We now use CP2K and PBEsol to find out at what biaxial strain in the (001) plane the band gap of Rb2K3Cl5 (C2/m) comes to 5.004 eV, allowing a tolerance of 0.007 eV. Each calculation has to use one of the settings listed here: -2, -1, 0, +1 and +2 %.

A first run at +1 % returns 4.927 eV.

The value is too low, but with only one run we do not yet know which direction to take. A second run at 0 % gives 4.985 eV.

The direction was right and the step too small, so we try -1 % next. It gives 5.021 eV.

The search stops here without a setting that works. For -1 % and 0 %, which sit side by side among the available settings, the results lie either side of 5.004 eV but both fall outside the tolerance. The better of the two is -1 %, at 5.021 eV. A straight line between them crosses the target at about -0.5 %.